**The formation energy of crystals that contain indium and the selection of a candidate**

This section seeks, among 11 crystals that contain indium, one whose formation energy is -0.271 eV/atom within 0.030 eV/atom. Each candidate is calculated in turn with LDA in SIESTA 5.4.2. From earlier calculations, the mean nearest-neighbour distance is available for every candidate. These values appear in the table that follows.

| candidate | mean nearest-neighbour distance (Å) |
|---|---|
| InAgSe2 (I4_1/amd) | 2.7671 |
| In2CuAgS4 (I-4) | 2.3424 |
| Mg2In2Te2S3 (P-3m1) | 2.5576 |
| YIn3N4 (Cmmm) | 2.3148 |
| InBi2SbTe6 (R3m) | 3.0367 |
| Ga2In3As3P2 (R3m) | 2.4769 |
| InBi2SbS6 (R3m) | 2.7077 |
| InAgSe2 (R3m) | 2.5688 |
| In4Sb2AsP (P3m1) | 2.6575 |
| InSb (zinc blende) | 2.8054 |
| AlIn2P3 (P-3m1) | 2.6219 |

For crystals that contain indium, earlier results indicate that a larger mean nearest-neighbour distance usually comes with a higher formation energy. The search uses this as a guide. The first candidate is In2CuAgS4, with a formation energy of -0.591 eV/atom. Too low a result points to a larger mean nearest-neighbour distance, and InAgSe2 (R3m), at 2.5688 Å, is calculated next, yielding -0.260 eV/atom. The tolerance is satisfied, which identifies this crystal as the one the search was looking for.